Mean nearest-neighbour distance of Ti4NbN5 (C2/m) as a function of biaxial strain in the (100) plane

This section finds, by PBE calculations in GPAW, the biaxial strain in the (100) plane at which the mean nearest-neighbour distance of Ti4NbN5 (C2/m) comes within 0.0006 Å of 2.1182 Å. Calculations are available only at 0, +0.75, +1.5 and +2.25 %.

Run 1: 0 %, result 2.1150 Å.

The result is too low. The next setting, +0.75 %, was taken on the side indicated by the fact that stretching a crystal usually moves its atoms apart. It gave 2.1186 Å. The deviation from the target 2.1182 Å is within the tolerance, so the search stops here.